**Finding the strain along [1-100] under uniaxial stress that gives NbS (NiAs type) the wanted uniaxial stress**

To find the strain along [1-100] under uniaxial stress that brings the uniaxial stress of NbS (NiAs type) to 2.2 GPa, within a tolerance of 0.5 GPa, a sequence of PBEsol calculations was run with the unnamed plane-wave code. Because runs can be performed only at -3, -1.5, +1.5 and +3 %, the discussion that follows is confined to these settings.

The first run, at +3 %, gives 4.9 GPa. The result so far was too high, and since more stretching needs more tensile stress, the next run used -1.5 %, which gave -2.7 GPa. On a linear estimate the target lies at about +1.4 %, and at +1.5 %, the nearest setting available, one obtains 2.4 GPa. This value is within the tolerance of the target, so no further runs were needed, and the search was complete after three runs.